Aim: find which of 12 crystals that contain nitrogen reaches a minimum direct gap of 1.1 eV, give or take 0.1 eV. Method WC, program GPAW 26.7.0, one crystal at a time. Structure relaxation was done earlier, with PBEsol. The mean atomic mass of each candidate, known before the search:

| candidate | mean atomic mass (u) |
|---|---|
| NaN3 (R-3m) | 16 |
| CaMg2N2 (P-3m1) | 23 |
| GaAlN2 (R3m) | 31 |
| Ge3N4 (P31c) | 39 |
| Al2GaN3 (Cmc2_1) | 28 |
| AlGa4N5 (I-4) | 38 |
| InAlN2 (Pmn2_1) | 42 |
| KLi3H8N4 (I-4) | 8 |
| ZnGeN2 (Pna2_1) | 42 |
| Al2GaP2N (I-4m2) | 33 |
| YGaIn2N4 (P3m1) | 56 |
| Sc2AlN3 (Immm) | 26 |

My choice follows earlier results for crystals that contain nitrogen, in which a higher mean atomic mass mostly came with a smaller minimum direct gap.

I begin with AlGa4N5 and get 2.3 eV. That is above the target. I move to a higher mean atomic mass and take YGaIn2N4 (56 u), which gives 0.4 eV. That is below the target. I move to a lower mean atomic mass and take InAlN2 (42 u), which gives 1.0 eV. This is the crystal I was looking for, and the search ends after three runs.